Finding the biaxial strain in the (0001) plane that gives VMnB2O6 (R-3) the wanted maximum atomic spin moment

To find the biaxial strain in the (0001) plane that brings the maximum atomic spin moment of VMnB2O6 (R-3) to 4.16 μB, within a tolerance of 0.01 μB, a sequence of PBE calculations was run with VASP 6.6.1. In practice this question can only be addressed at -1.2, 0, +1.2 and +2.4 %, since these are the only settings at which runs are possible.

The search begins at +1.2 %, where the result is 4.26 μB.

Being too high, the value calls for a second run to find the direction, and at 0 % this yields 4.21 μB.

A straight line through the last two runs reaches the target at about -1.2 %, and the nearest available setting, -1.2 %, gives 4.16 μB.

The result is therefore close enough to the target, and the search concluded after three runs.